The aim was to identify, among 8 crystals of space group R3m, a crystal whose effective hole mass equals 0.891 mₑ to within 0.040 mₑ. Calculations at the PBE level were run with GPAW 26.7.0 for one candidate at a time.

For each candidate, the band gap was determined in earlier calculations. These values are listed in the following table.

| candidate | band gap (eV) |
|---|---|
| CdPbSe2 | 1.126 |
| NaYTeSe | 1.297 |
| ZnCd3TeSe3 | 0.501 |
| ScAlSb2 | 0.858 |
| NaAgBrCl | 2.206 |
| Si4GeC5 | 1.565 |
| GeTe | 0.553 |
| TiGe2SnO6 | 1.447 |

The selection is guided by earlier results for crystals of space group R3m, in which a larger band gap mostly went with a larger effective hole mass.

TiGe2SnO6 was calculated first, yielding an effective hole mass of 2.245 mₑ.

The value exceeds the target. Accordingly, ZnCd3TeSe3, whose band gap is smaller at 0.501 eV, was calculated next and yielded 0.159 mₑ.

A linear estimate from the last two results indicated a band gap of about 0.833 eV. The nearest remaining candidate, ScAlSb2 (0.858 eV), yielded 0.370 mₑ.

The value falls short of the target. Accordingly, NaYTeSe, whose band gap is larger at 1.297 eV, was calculated next and yielded 0.390 mₑ.

The search was ended without a match. From the results obtained so far and the rule by which the search was guided, the band gap of the wanted crystal is expected to lie between 1.297 eV and 1.447 eV, but none of the untried candidates falls in that interval. The closest result was obtained for NaYTeSe, with 0.390 mₑ.